Among 12 crystals of space group R3m, we look for one whose minimum optical phonon frequency is 85.07 cm⁻¹, allowing 7.00 cm⁻¹. Each candidate's minimum optical phonon frequency is calculated in turn using PET-OMAD-S in UPET. We begin from the mean nearest-neighbour distances obtained in earlier calculations, shown for each candidate in the table that follows.

| candidate | mean nearest-neighbour distance (Å) |
|---|---|
| ZrHfRu2Sb2 | 2.7007 |
| Zn6HgTe7 | 2.6408 |
| VWCN | 2.0634 |
| GaIn3Bi2As2 | 2.6769 |
| VGe2Sb | 2.5696 |
| AlGa4N5 | 1.9291 |
| ZrVCN | 2.1392 |
| TiMoCN | 2.1072 |
| InBAsN | 1.8317 |
| ZnGeN2 | 1.8726 |
| Li4Ga2CdPd | 2.5929 |
| Nb3VC2N2 | 2.1482 |

Earlier results for crystals of space group R3m show that those with a larger mean nearest-neighbour distance mostly have a lower minimum optical phonon frequency, and we use this to guide the choice of the next candidate. For the first candidate, Zn6HgTe7, the calculation gives 17.46 cm⁻¹. As this falls short, the next choice is ZrVCN, whose mean nearest-neighbour distance of 2.1392 Å is smaller, and its result is 176.10 cm⁻¹. The result is too high, so we pick Li4Ga2CdPd, which has a larger mean nearest-neighbour distance of 2.5929 Å. Its calculation gives 69.12 cm⁻¹. Taking the last two results as points on a straight line places the target at a mean nearest-neighbour distance near 2.5253 Å. With 2.5696 Å, VGe2Sb is the nearest remaining candidate. It gives 88.16 cm⁻¹. This crystal satisfies the target of 85.07 cm⁻¹, which ends the search.